# Search over pressure for a target minimum direct gap of SiS2 (P3_221)

Calculations with HISS in the unnamed plane-wave code are used to find the pressure at which the minimum direct gap of SiS2 (P3_221) comes to 3.85 eV, within 0.02 eV. Calculations can be carried out only at the following settings: 0, 1.5, 3 and 4.5 GPa.

A first run was made at 0 GPa, giving 4.23 eV. The first run used an extreme setting and gave too high a value. The search can therefore proceed in one direction only, and 1.5 GPa is selected next. The result is 4.12 eV. Drawing a straight line through the last two results gives about 5.2 GPa for the target. At 4.5 GPa, the nearest setting available, 3.86 eV was found. The result lies within the tolerance of the target, and no further runs are made. In total, three runs were required.